**Searching crystals of three elements for a target maximum zone-centre phonon frequency without LO shift**

Looking among 11 crystals of three elements for a maximum zone-centre phonon frequency without LO shift of 604.03 cm⁻¹ within 20.00 cm⁻¹. Maximum zone-centre phonon frequency without LO shift is calculated for one candidate at a time, with HSE06 in the unnamed code. Candidates and their known mean atomic mass:

| candidate | structure | mean atomic mass (u) |
|---|---|---|
| PdRuO2 | R-3m | 59.9 |
| Cu4AgSn | C2 | 80.1 |
| TaW5Mo2 | I4/mmm | 161.5 |
| NiAgO2 | R-3m | 49.6 |
| CuPdO2 | R-3m | 50.5 |
| Mg3BeTe4 | P-43m | 74.0 |
| Ti3TaGe2 | I4mm | 78.3 |
| InPF6 | R-3 | 32.5 |
| NaAlTe2 | I-42d | 76.3 |
| Al3Rh2Ru | P4/mmm | 64.6 |
| ZrCoGe2 | P4/nmm | 73.9 |

Earlier results for crystals of three elements show that those with a higher mean atomic mass mostly have a lower maximum zone-centre phonon frequency without LO shift. This guides the choice.

First candidate: Ti3TaGe2, maximum zone-centre phonon frequency without LO shift 392.18 cm⁻¹. The result is too low, so CuPdO2 follows, its mean atomic mass lower at 50.5 u. Result 606.20 cm⁻¹. This crystal meets the target of 604.03 cm⁻¹ within tolerance. Search ends.